### Selecting from crystals that contain indium by maximum zone-centre phonon frequency without LO shift

Out of 10 crystals that contain indium, one with a maximum zone-centre phonon frequency without LO shift of 323 cm⁻¹ is sought, within 20 cm⁻¹. Each candidate is calculated in turn with PBEsol in the unnamed code.

The mean atomic mass is already known for every candidate:

| candidate | structure | mean atomic mass (u) |
|---|---|---|
| In3Cu2 | C2/m | 94 |
| Al2InSbP2 | P3m1 | 59 |
| Ga4InN5 | R-3m | 46 |
| InSbS4 | Cmmm | 61 |
| In7Sb2As4P | R3m | 98 |
| In4SbP3 | Cm | 84 |
| YGaInN3 | P3m1 | 53 |
| Al3InN4 | C2/m | 31 |
| Sc2InN3 | P4/mmm | 41 |
| InAlN2 | Pmc2_1 | 42 |

For crystals that contain indium, earlier results show that the maximum zone-centre phonon frequency without LO shift is mostly lower where the mean atomic mass is higher. This helps in choosing which candidate to try.

The first calculation, for Al2InSbP2, gives 419 cm⁻¹. That is too high, so the next candidate has a higher mean atomic mass: InSbS4, with 61 u. It gives 346 cm⁻¹. Since the value is too high, In4SbP3 is chosen next for its higher mean atomic mass, 84 u. It gives 319 cm⁻¹. That matches the target of 323 cm⁻¹, so this is the crystal sought. The search stops here.